**Target change in volume per atom among point defects in crystals that contain oxygen**

Among 11 point defects in crystals that contain oxygen, I search for a change in volume per atom of 24.639 % within 0.400 %, using LDA in VASP 6.6.1 for one candidate after another. I list below the distance to the site's neighbours of each candidate, as known from earlier calculations.

<table>
<tr><th>candidate</th><th>crystal structure</th><th>defect</th><th>mean distance to neighbours (Å)</th></tr>
<tr><td>In2CdO4</td><td>spinel</td><td>25% Mg</td><td>2.0916</td></tr>
<tr><td>Al3GaO6</td><td>R3</td><td>Zr-doped, cell of 40 atoms</td><td>2.1058</td></tr>
<tr><td>AlInCu2O4</td><td>P2/m</td><td>25% As</td><td>2.4063</td></tr>
<tr><td>ScInCu2O4</td><td>P-3m1</td><td>6.25% N</td><td>1.7671</td></tr>
<tr><td>Mg2PtO4</td><td>Imma</td><td>Sb-doped, cell of 28 atoms</td><td>2.1006</td></tr>
<tr><td>Zn2GeSnO6</td><td>R3</td><td>Au-doped, cell of 40 atoms</td><td>2.1337</td></tr>
<tr><td>MgO</td><td>rock salt</td><td>Na-doped, cell of 32 atoms</td><td>2.1886</td></tr>
<tr><td>ZrHfO4</td><td>P-4m2</td><td>3.12% N</td><td>2.4176</td></tr>
<tr><td>ScZnAlO4</td><td>R3m</td><td>Mg-doped, cell of 28 atoms</td><td>2.1012</td></tr>
<tr><td>TiVO4</td><td>Pmn2_1</td><td>12.5% Cl</td><td>2.4123</td></tr>
<tr><td>In2O3</td><td>R-3c</td><td>Sn-doped, cell of 40 atoms</td><td>2.1026</td></tr>
</table>

For point defects in crystals that contain oxygen, a larger distance to the site's neighbours has mostly gone with a larger change in volume per atom in earlier results, and this guided my choice.

I start with ScInCu2O4 with 6.25% N, whose change in volume per atom comes out at 0.146 %. Too low, so next comes AlInCu2O4 with 25% As with a larger distance to the site's neighbours of 2.4063 Å, giving 24.742 %. This is the crystal I was looking for.